## Ga2O3 (C2/m): setting the lattice parameter a by share of O replaced by N

The task: find the share of O replaced by N at which the lattice parameter a of Ga2O3 (C2/m) comes to 12.450 Å, within 0.010 Å. The runs use CHGNet 0.3.0 in the chgnet package. Each run must use one of the listed settings. These are 0, 5.56, 8.33 and 16.67 %.

At 8.33 %, the first run gives 12.351 Å. The result is too low. One run says nothing about direction. So 5.56 % is tried. The result is 12.380 Å. Still short of the target. Going further, to 0 %, gives 12.448 Å. This is within the tolerance. The search ends.